**Setting the band gap of GeSnTe2 (single layer) by means of biaxial strain in its plane**

Runs with PBEsol in FLEUR are used to find the biaxial strain in its plane at which GeSnTe2 (single layer) reaches a band gap of 0.801 eV. A deviation of up to 0.020 eV is accepted. Calculations are available only at 0, +1, +2 and +4 %.

A first calculation at 0 % yields 0.663 eV. The first run used an extreme setting. Its value was too low. Only settings on one side remain. The next run uses +2 %. It gives 0.864 eV.

The straight line through the last two points gives +1.4 %. The nearest possible setting is +1 %. There the value is 0.801 eV. This is within the tolerance. The search ends here.